The aim is a volume per atom of 29.46 Å³ (within 0.80 Å³) among 11 crystals of space group Cm. PBEsol calculations in SIESTA treat one candidate at a time. Known values of mean atomic mass for all candidates are given in the following table.

```
candidate        mean atomic mass (u)
Ti3Ta2CN4                        57.4
HfCu2HgSeS3                      85.2
Ge3Sn5Pb2                       122.6
Mg2Zn3Cd2HgTe8                  105.7
ZrHf5C5N                         88.1
Sr3Zr3Co2Ni2                     77.2
TaVH                             77.6
Ge4SnS5                          57.0
MgZn4CdO6                        41.2
HfSn3O8                          55.2
In4Ni3Cu2Ag2Pd5                  94.4
```

Within crystals of space group Cm, previous results link a higher mean atomic mass mostly to a larger volume per atom. The next candidate is chosen with this in mind.

Starting with In4Ni3Cu2Ag2Pd5 yields 14.97 Å³. Since the value is too low, Ge3Sn5Pb2 is tried next, having a higher mean atomic mass of 122.6 u. It yields 32.82 Å³. A lower mean atomic mass is needed, and Mg2Zn3Cd2HgTe8 (105.7 u) is calculated next, returning 32.11 Å³. The search concluded without a match. Based on the results obtained and the rule guiding the selection, the desired crystal should have a mean atomic mass between 94.4 u and 105.7 u, yet none of the remaining untried candidates falls within this range. The closest computed value, 32.11 Å³, was found for Mg2Zn3Cd2HgTe8.